# Screening crystals of space group P31m that contain silicon by elastic constant C12

Goal: among 8 crystals of space group P31m that contain silicon, one with an elastic constant C12 of 57.20 GPa, within 6.00 GPa. The elastic constant C12 is calculated per candidate with MACE-MPA-0 in MACE.

For each candidate the volume per atom is already known from previous calculations, as shown below.

\begin{tabular}{lr}
\hline
candidate & volume per atom (Å³) \\
\hline
Mg3Si2GeSb6 & 32.2 \\
Zr5Mn5Si6 & 16.0 \\
Mg3Si2GeP6 & 22.1 \\
Ti5SiC6 & 11.8 \\
Zr2HfSi3C6 & 13.3 \\
Mg3Si2GeN6 & 11.5 \\
Ta5SiC6 & 12.6 \\
Mg3Si2GeAs6 & 25.7 \\
\hline
\end{tabular}

Within crystals of space group P31m that contain silicon, earlier results show that the elastic constant C12 is mostly lower when the volume per atom is larger. Candidates are chosen with this in mind.

1. For Mg3Si2GeN6, the first candidate, the calculation gives 80.40 GPa.
2. Since the value is above the target, the next choice is Zr2HfSi3C6, whose volume per atom is larger at 13.3 Å³. The result is 131.73 GPa.
3. Zr2HfSi3C6 does not follow the rule of thumb: its result lies further from the target. Other factors besides the volume per atom matter, so we continue. We need a lower value and therefore a larger volume per atom. The next candidate, Mg3Si2GeP6 (22.1 Å³), yields 44.11 GPa.
4. We need a higher value and therefore a smaller volume per atom. The next candidate, Zr5Mn5Si6 (16.0 Å³), yields 58.43 GPa.

This is the crystal the search was looking for.